The task is to find the strain along [0001] under uniaxial stress at which FeBO3 (R-3c) has a transverse strain of 0.434 %, within 0.040 %. The calculations are carried out with SevenNet-0 in SevenNet. The set of available settings is limited to -2, -1, +1 and +2 %.

We start at +1 %, which gives -0.208 %.

The value so far is too low. Since a crystal that is stretched in one direction usually shrinks across it, the next setting should be -1 %, which gives 0.212 %.

A straight line through the last two runs reaches the target at about -2.1 %. The nearest available setting is -2 %, which gives 0.426 %.

This is within the tolerance, so the search stops here.